At which biaxial strain in the (0001) plane does the band gap of AlN (wurtzite) come to 5.39 eV, within 0.04 eV? This is determined here with HSE06 calculations carried out in VASP 6.6.1. Structural relaxation had been carried out with PBE before the properties were calculated. Runs can be carried out only at -2, -1, 0, +1 and +2 %, so the answer has to be found among these settings.

The first calculation, at +1 %, gives 5.16 eV. The value lies below the target. Since one run alone does not indicate the direction to take, a second calculation is done at +2 %, which gives 4.95 eV. A straight line through the last two results reaches the target at about -0.1 %. The nearest available setting is 0 %, which gives 5.38 eV. This is close enough to the target to end the search, which took three runs in total.